Screening crystals that contain rhodium for a target shear modulus

From a set of 13 crystals that contain rhodium, a crystal with a shear modulus of 60.2 GPa is sought, with a tolerance of 1.0 GPa. The shear modulus is computed for one candidate at a time using SevenNet-0 in SevenNet.

The following table gives the formation energy of each candidate, taken from previous calculations.

```
candidate,structure,formation energy (eV/atom)
Al2RhRu,P4/mmm,-0.930
PtRhMo2,Pmm2,-0.364
Rh2W,Cmcm,-0.350
TaRhRu2,P4/mmm,-0.334
Al3CoNiRh,P3m1,-0.794
TiCoRhRu,Pmmm,-0.387
Co13Rh3,Cmm2,0.005
Co2RhIr,R-3m,0.064
NiCuRh,P3m1,0.049
CdRh2GePb2,Fmm2,-0.151
Al3CoRh2,P-3m1,-0.946
Fe2CoNiPt3Rh,Pmm2,-0.086
TiCo3Rh3W,P-4m2,-0.312
```

For crystals that contain rhodium, previous results indicate that the shear modulus is mostly higher where the formation energy is higher. The next candidate is chosen on this basis.

The first calculation is carried out for Co2RhIr and yields a shear modulus of 64.2 GPa.

Since the result exceeds the target, the next candidate should have a lower formation energy. Fe2CoNiPt3Rh, at -0.086 eV/atom, is selected and yields 60.9 GPa.

This crystal is therefore the one sought, and the search ends after two runs.